At what pressure does the lattice parameter a of PbSe (rock salt) reach 6.1733 Å, within 0.0070 Å? We answer this with calculations using PBE in ABINIT. Only the following settings are available for runs: 0, 1, 2 and 4 GPa.

A first calculation at 0 GPa yields 6.2184 Å. Our current result is too high. We know that pressure usually shortens the lattice parameters, and this tells us to move to 1 GPa. There the value is 6.1762 Å. That is within the tolerance, and the search is complete.